### Matching a wanted minimum optical phonon frequency within crystals of space group R3m

Which of these 10 crystals of space group R3m has a minimum optical phonon frequency of 31.4 cm⁻¹, within 2.0 cm⁻¹? We calculate the minimum optical phonon frequency one candidate at a time with PET-OMAD-S in UPET.

Earlier calculations already give the mean nearest-neighbour distance of each candidate, listed below.

| candidate | mean nearest-neighbour distance (Å) |
|---|---|
| Na4HgRh2Si | 2.6523 |
| HgSiSb2 | 2.6297 |
| Cd4HgRh2Si | 2.6436 |
| ScAlB2N4 | 1.6804 |
| ZnCdO2 | 2.0138 |
| AlIn4Sb4As | 2.7184 |
| Ta4B3 | 2.2420 |
| Al3InSb4 | 2.6803 |
| GaAl3As4 | 2.4564 |
| Al2GaInP4 | 2.3803 |

Earlier results for crystals of space group R3m show that those with a larger mean nearest-neighbour distance mostly have a lower minimum optical phonon frequency. We use this to guide the choice.

The search opens with ZnCdO2. Its minimum optical phonon frequency is 60.2 cm⁻¹.

Too high. Going to a larger mean nearest-neighbour distance, we tried Al2GaInP4 (2.3803 Å) and got 48.1 cm⁻¹.

That is too high, so we moved to a crystal with a larger mean nearest-neighbour distance: Na4HgRh2Si, at 2.6523 Å. It gives 56.8 cm⁻¹.

With Na4HgRh2Si, the value went the wrong way. So the mean nearest-neighbour distance is only part of the picture, and we continue. To bring the value down to the target, we chose a crystal with a larger mean nearest-neighbour distance, namely AlIn4Sb4As at 2.7184 Å. The result is 28.1 cm⁻¹.

Drawing a straight line through the two latest results, the target should sit at a mean nearest-neighbour distance of roughly 2.7108 Å. Among those left, Al3InSb4 is nearest at 2.6803 Å. Its result is 32.1 cm⁻¹.

So this is the crystal we were looking for, and the search ends after five runs.